**Selecting among crystals of space group Pm by minimum direct gap**

Among 11 crystals of space group Pm, we seek one with a minimum direct gap of 1.9 eV, allowing a deviation of 0.1 eV. Each candidate is calculated separately with vdW-DF-cx, using SIESTA.

For each candidate, the formation energy is already available from earlier calculations and is collected in the table that follows.

| candidate | formation energy (eV/atom) |
|---|---|
| Mg3Zn2CdO6 | −2.0839 |
| Ge4TeSe3 | −0.2331 |
| Rb4ZnHgCl8 | −1.8472 |
| LiNbAlSbO6 | −2.4918 |
| Ge4Se3S | −0.3581 |
| K4ZnHgCl8 | −1.8096 |
| NbAlBr2N2 | −1.1741 |
| Mg4ZnCdAs4 | −0.4715 |
| Mg3Zn2CdS6 | −1.1844 |
| Cs4ZnHgCl8 | −1.9182 |
| Mg4CdHgAs4 | −0.4405 |

Earlier results for crystals of space group Pm show that those with a higher formation energy mostly have a smaller minimum direct gap, and this guided the choice of candidates. Calculating LiNbAlSbO6 first yields a minimum direct gap of 2.9 eV. The result is too high. A crystal with a higher formation energy is chosen next, namely K4ZnHgCl8, with −1.8096 eV/atom, and the calculation gives 3.1 eV. Contrary to the rule of thumb, K4ZnHgCl8 took the value further from the target. The formation energy evidently does not decide the outcome by itself, and the search goes on. Since the value lies above the target, the search moves to a higher formation energy and takes NbAlBr2N2 (−1.1741 eV/atom), which yields 1.9 eV. This crystal is therefore the one the search was looking for, found after three runs.